The aim is to find a crystal among 9 crystals of space group P2/m whose minimum direct gap is 4.000 eV, accurate to 0.100 eV. Candidates are run one at a time with LDA in GPAW. Structures were not relaxed in these runs but taken from a prior relaxation with r2SCAN.

Below, each candidate is listed with its known mean atomic mass.

<table>
<tr><th>candidate</th><th>mean atomic mass (u)</th></tr>
<tr><td>Si3GeO8</td><td>23.74</td></tr>
<tr><td>SiSn3O8</td><td>42.68</td></tr>
<tr><td>Y6ScGaN8</td><td>47.51</td></tr>
<tr><td>AlIn3Cu4O8</td><td>47.10</td></tr>
<tr><td>Pb8Se5S3</td><td>134.29</td></tr>
<tr><td>Bi4S3O3</td><td>98.01</td></tr>
<tr><td>Pb8SeS7</td><td>122.56</td></tr>
<tr><td>ZrHf3O8</td><td>62.89</td></tr>
<tr><td>ScAl2InN4</td><td>33.72</td></tr>
</table>

For crystals of space group P2/m, previous results suggest that the minimum direct gap is usually smaller when the mean atomic mass is higher. This steers the search.

The first candidate is Pb8Se5S3, and its minimum direct gap comes out as 0.210 eV.

The value falls short of the target, which points to a lower mean atomic mass. The next candidate is ScAl2InN4, with 33.72 u, giving 1.824 eV.

This is below the target, so we move to a crystal with a lower mean atomic mass, namely Si3GeO8 (23.74 u), which gives 3.939 eV.

That matches the target of 4.000 eV, and the search stops after three runs.